Among 14 oxygen-doped crystals, we look for one whose substitution energy lies within 0.10 eV of −1.44 eV. The calculations use Quantum ESPRESSO at the PBEsol level, one candidate at a time. Values of change in volume per atom from earlier calculations are available for all candidates:

```
candidate  crystal structure                                                                defect  change in volume (%)
InN                 wurtzite                                             O-doped, cell of 36 atoms                 0.571
CrMo3CN3                P3m1                                             O-doped, cell of 32 atoms                 0.014
WMo3N4                 P-6m2                                             O-doped, cell of 32 atoms                 0.488
Sc2AlN3                P-3m1                                             O-doped, cell of 24 atoms                −0.377
Ge3N4                  Fd-3m                                             O-doped, cell of 28 atoms                 1.288
Fe23B6                 Fm-3m                                             O-doped, cell of 29 atoms                 1.071
BN                  wurtzite  O-doped, −0.75% biaxial strain in the (0001) plane, cell of 36 atoms                 0.263
Sc2AlInN4             I4/mmm                                             O-doped, cell of 32 atoms                 0.008
YSc2N3                 P-3m1                                             O-doped, cell of 24 atoms                −0.553
Sc3AlN4                 Pmmm   O-doped, +0.75% biaxial strain in the (100) plane, cell of 32 atoms                −0.333
TaInS2                 P-6m2                                             O-doped, cell of 36 atoms                −1.247
TiN                   I4/mmm      O-doped, −1% biaxial strain in the (001) plane, cell of 32 atoms                 0.251
Nb2CN                   Amm2                                             O-doped, cell of 24 atoms                 0.456
ZnGeN2                   R3m   O-doped, −0.8% biaxial strain in the (0001) plane, cell of 28 atoms                 0.283
```

The choice of candidate is guided by earlier results for oxygen-doped crystals: in these, the change in volume per atom and substitution energy mostly rise together, so a larger change in volume per atom points to a higher substitution energy.

The search starts with O-doped WMo3N4. Its substitution energy comes out at −0.05 eV. Too high. The next choice is O-doped Sc2AlInN4, whose change in volume per atom of 0.008 % is smaller, and it yields −2.48 eV. The last two results, joined by a straight line, indicate a change in volume per atom of around 0.213 %. The closest candidate still available is O-doped TiN (0.251 %). Its result is −1.50 eV. This is the crystal the search was looking for, so it ends here.